Which of 14 point defects in crystals that contain silicon has a substitution energy of 2.346 eV, within 0.100 eV? The substitution energy is calculated with SevenNet-l3i5 in SevenNet 0.13.0 for one candidate at a time.

For each candidate, earlier calculations give the change in volume per atom shown in the table.

```
candidate  crystal structure                                                                defect  change in volume (%)
ThRh2Si2              I4/mmm                                            Ga-doped, cell of 25 atoms                  0.80
Mg2SiO4                P-3m1                                             F-doped, cell of 42 atoms                  3.26
Si3Ge2C                I-4m2                                             N-doped, cell of 30 atoms                  1.38
SiGe5N8                   Pm                                            Sb-doped, cell of 28 atoms                  2.67
TiSi                    Pnma                                            Ga-doped, cell of 32 atoms                  0.74
Si7Ge3                    Cm                                            Sb-doped, cell of 30 atoms                  1.38
PdPtSi2               Pmn2_1                                            Au-doped, cell of 32 atoms                  1.01
TiSi2                   Fddd   In-doped, +2.4% biaxial strain in the (001) plane, cell of 36 atoms                  1.16
Si2GeN4                I-42d                                            Al-doped, cell of 28 atoms                  1.61
SiGe3                   P3m1                                             P-doped, cell of 32 atoms                 −0.46
ScCuSi                 P-62m                                            Hf-doped, cell of 27 atoms                 −0.25
Si7Ge                   R-3m  As-doped, +0.8% biaxial strain in the (0001) plane, cell of 32 atoms                 −0.35
NbPt2Si3              Pmc2_1                                            Ti-doped, cell of 24 atoms                 −0.24
WMoSi4              I4_1/amd                                             V-doped, cell of 24 atoms                 −0.77
```

Among point defects in crystals that contain silicon, a larger change in volume per atom has mostly gone with a higher substitution energy in earlier results, and this guides the search. The first candidate is Al-doped Si2GeN4, and its substitution energy comes out as 0.658 eV. With the result below the target, F-doped Mg2SiO4 is chosen for its larger change in volume per atom of 3.26 %. It gives 2.416 eV. The crystal thus meets the target within the tolerance, and the search ended.